This section finds, by PBE calculations in VASP 6.6.1, the biaxial strain in the (0001) plane at which the mean nearest-neighbour distance of GeSnSe2 (R-3m) comes within 0.003 Å of 2.871 Å. Calculations are available only at -2.4, -1.2, 0, +1.2 and +2.4 %.

At 0 %, the calculation yields 2.898 Å.

It is known that stretching a crystal usually moves its atoms apart. As the value so far is too high, the search continued with −1.2 %. The result was 2.884 Å.

A straight line through the last two runs reaches the target at about −2.3 %. The nearest available setting is −2.4 %, which gives 2.871 Å.

This meets the target within the tolerance. No further runs were made.

Complete list of runs, in order of execution:

| strain (%) | mean nearest-neighbour distance (Å) |
|---|---|
| 0 | 2.898 |
| −1.2 | 2.884 |
| −2.4 | 2.871 |